At which strain along [010] under uniaxial stress does the band gap of AlGa3O6 (Cm) reach 4.45 eV, within 0.01 eV? This is answered by calculations with HSE06@PBE in GPAW. The structures used here come from an earlier relaxation with PBEsol. Only the settings -2, -1, 0 and +1 % can be computed.

The search starts at 0 %. The result there is 4.49 eV. The target is lower than this. A second run, at −2 %, is needed to see in which direction to proceed, and it gives 4.55 eV. From a linear estimate based on the last two runs, the target should be reached at roughly +1.3 %. The nearest available setting is +1 %, so the next run is made there. It gives 4.45 eV. This is within the tolerance, so the search ends.